Target: a band gap of 1.200 eV, within 0.100 eV, among 11 crystals of space group P4_2/mnm. Each candidate is calculated in turn using LDA in GPAW 26.7.0. All structures were relaxed with r2SCAN before these calculations. The mean atomic mass of each candidate is already known and is listed below.

```
candidate  mean atomic mass (u)
ZnO                          41
MgO                          20
Ga3Os                       100
HfNi4P2                      68
Fe2TeS6                      48
Ta2ZnO6                      58
ZrO2                         41
AlAs                         51
HfNi4As2                     80
GaP                          50
TiO2                         27
```

Among crystals of space group P4_2/mnm, a higher mean atomic mass has mostly gone with a smaller band gap in earlier results. The choice follows this. First comes MgO. Its band gap is 3.357 eV. Too high, so the search moves to a higher mean atomic mass and takes AlAs, with 51 u. The result is 1.266 eV. Target met: AlAs gives 1.266 eV, after two runs in all.